This section seeks, among 10 films that contain yttrium, a crystal whose band gap equals 5.06 eV to within 0.10 eV, with each candidate calculated in turn using r2SCAN+rVV10 as implemented in the unnamed plane-wave code.

The mean nearest-neighbour distance of each candidate, known from earlier calculations, is listed in the following table.

| candidate | crystal structure | film | mean nearest-neighbour distance (Å) |
|---|---|---|---|
| LaY3O6(11-20) | P3m1 | 3.7 Å | 2.141 |
| YP5(001) | P2_1/m | 15.5 Å | 2.285 |
| Y2ScGaN4(11-20) | R3m | 4.9 Å | 2.100 |
| YPtSb(110) | half-Heusler | 6.9 Å | 2.756 |
| YPO4(110) | I4_1/amd | 4.9 Å | 1.664 |
| YRh2Ge2(100) | I4/mmm | 6.1 Å | 2.533 |
| YSc2In2N5(010) | Imm2 | 6.9 Å | 2.269 |
| YScIn2N4(11-20) | – | 7 Å, Y at the surface | 2.105 |
| Y2ZnNiO6(11-20) | R-3 | 5.4 Å | 1.932 |
| YVO4(101) | I4_1/a | 13.7 Å | 1.804 |

The choice of candidates is guided by earlier results for films that contain yttrium, in which the band gap is mostly smaller where the mean nearest-neighbour distance is larger.

The search begins with YP5(001), whose band gap comes out as 0.00 eV. With the value too low, the next choice is YPO4(110), which has a smaller mean nearest-neighbour distance of 1.664 Å and gives 5.03 eV. This crystal is therefore the one that was sought, and the search ends here.